# Setting the volume per atom of Ru4Si3Ge (R3) by variation of biaxial strain in the (0001) plane

Target for this series: a volume per atom of 12.84 Å³ for Ru4Si3Ge (R3), within 0.04 Å³, by adjusting the biaxial strain in the (0001) plane. Calculations are done with r2SCAN in VASP. Only the settings -4.5, -3, -1.5 and 0 % were available for the calculations.

The series began at 0 %, with a result of 13.37 Å³. Since the value so far is too high and stretching a crystal usually gives it more volume, the search continued with -1.5 %. This run gave 13.10 Å³. The last two results, joined by a straight line, indicate roughly -2.9 %. At -3 %, the closest setting, the result was 12.84 Å³. The result agrees with the target of 12.84 Å³ within the tolerance, so no further runs are needed. The search took three runs.

The following table lists the runs in the order of their execution.

```
strain (%)  volume per atom (Å³)
0                          13.37
-1.5                       13.10
-3                         12.84
```